Finding the share of Ga replaced by In that gives GaSb (zinc blende) a chosen density

This section searches for the share of Ga replaced by In that gives GaSb (zinc blende) a density of 5.804 g/cm³, within 0.008 g/cm³, using LDA in GPAW. Runs are limited to 0, 25, 50, 75 and 100 %, and no other setting can be chosen.

At 100 %, the first calculation gives 5.924 g/cm³.
The first run used the setting at one end of the available range, and its result was too high. That leaves only the settings on one side, so the workflow moves on to 75 %, which gives 5.899 g/cm³.
The last step went the right way but not far enough, so the next run is at 25 %, further on. It gives 5.809 g/cm³.
Since this is close enough to 5.804 g/cm³, within the tolerance, no further runs are needed. The search took three runs in total.